Searching among crystals that contain lithium for a given maximum zone-centre phonon frequency without LO shift

The task is to find, among 14 crystals that contain lithium, a crystal whose maximum zone-centre phonon frequency without LO shift is 498 cm⁻¹ within 8 cm⁻¹. Each candidate is calculated in turn with r2SCAN, using GPAW. From earlier calculations, the volume per atom of each candidate is already known, as listed below.

```
candidate              volume per atom (Å³)
LiAl2Pd (Heusler)                      14.0
LiGa2Pd (Heusler)                      14.3
LiI (wurtzite)                         33.3
LiCdBi (half-Heusler)                  26.8
LiAg2Ge (Heusler)                      16.2
Li2Se (antifluorite)                   18.1
LiBi (P4/mmm)                          24.0
NaLi2P (Heusler)                       15.2
LiIn2Pd (Heusler)                      17.6
LiAl2Ni (Heusler)                      12.5
LiCdAg2 (Heusler)                      17.4
LiPd (CsCl type)                       13.1
Li2AlPd (F-43m)                        14.0
Li2AgSn (F-43m)                        17.6
```

We are guided by earlier results for crystals that contain lithium: within this group, a larger volume per atom mostly goes with a lower maximum zone-centre phonon frequency without LO shift.

We begin with LiBi, and its maximum zone-centre phonon frequency without LO shift is found to be 249 cm⁻¹. To bring the value up, we move to LiAl2Ni, whose volume per atom of 12.5 Å³ is smaller. Its result is 504 cm⁻¹. LiAl2Ni meets the target with 504 cm⁻¹, after two runs.